Screening point defects in crystals that contain silicon for substitution energy

Among 10 point defects in crystals that contain silicon, the one sought has a substitution energy of 7.7 eV, allowing 0.1 eV. Its substitution energy is obtained candidate by candidate with LDA in GPAW. Below, the change in volume per atom of each candidate is given as found in earlier calculations.

\begin{tabular}{lrrr}
\hline
candidate & crystal structure & defect & change in volume (\%) \\
\hline
Si9Ge & R3m & Al-doped, cell of 40 atoms & 0.63 \\
NbSiC2 & P6\_3mc & As-doped, cell of 32 atoms & 2.90 \\
Si2Ge & P3m1 & P-doped, cell of 36 atoms & -0.89 \\
Si4SnC5 & Cm & N-doped, cell of 30 atoms & -0.63 \\
SiGe7 & R3 & B-doped, cell of 32 atoms & -2.78 \\
Si3Ge3N8 & R3 & In-doped, cell of 28 atoms & 3.11 \\
Si4Ge5Sn & I-4 & Al-doped, cell of 30 atoms & 0.74 \\
Si3As4 & P-43m & Sn-doped, cell of 28 atoms & 1.58 \\
SiO2 & P4\_2/mnm & Pd-doped, cell of 24 atoms & 3.84 \\
SiGe3 & C2/m & P-doped, +1\% biaxial strain in the (11-20) plane, cell of 32 atoms & -0.08 \\
\hline
\end{tabular}

Among point defects in crystals that contain silicon, a larger change in volume per atom has mostly gone with a higher substitution energy in earlier results, and the search uses this to choose.

Starting with In-doped Si3Ge3N8 gives 2.6 eV. The value is below the target. A candidate with a larger change in volume per atom, Pd-doped SiO2 at 3.84 %, gives 7.7 eV. That value meets the target of 7.7 eV, so this crystal is the one looked for.